Biaxial strain in the (0001) plane and the minimum direct gap of ZnCdSe2 (P3m1)

The task is to find the biaxial strain in the (0001) plane that brings the minimum direct gap of ZnCdSe2 (P3m1) to 1.45 eV. A deviation of up to 0.01 eV is accepted. We use HSE06 in PySCF. The crystal structures had been relaxed with PBEsol before these calculations. Only the settings -3.6, -2.4, -1.2 and 0 % are available for runs.

The first run, at 0 %, gives 1.48 eV.

The search started from an extreme setting. That run gave a value that was too high. All remaining settings therefore lie on one side. The next choice was -1.2 %, which gave 1.45 eV.

This matches the target within the tolerance, so the search ends after two runs.